### Reaching a target volume per atom in TiGe2 (Fddd) by varying the biaxial strain in the (001) plane

This study searches for the biaxial strain in the (001) plane that brings the volume per atom of TiGe2 (Fddd) to 15.256 Å³, to within 0.040 Å³, using PBEsol calculations in GPAW. Runs can be performed at -2.25, -1.5, -0.75 and 0 %, and at no settings in between.

We start at 0 %, where the calculation yields 15.506 Å³. At this point the result is too high. It is known that stretching a crystal usually gives it more volume. This points the search toward -1.5 %, where the value is 15.143 Å³. From the last two runs, a linear estimate puts the target at about -1.03 %. The closest setting available is -0.75 %, and there the result is 15.324 Å³. Both neighbouring settings, -1.5 % and -0.75 %, miss the tolerance, although the target of 15.256 Å³ lies between their results. The search therefore reports -0.75 % as the closest, with 15.324 Å³. Interpolating linearly between the two results gives an estimate of about -1.03 %.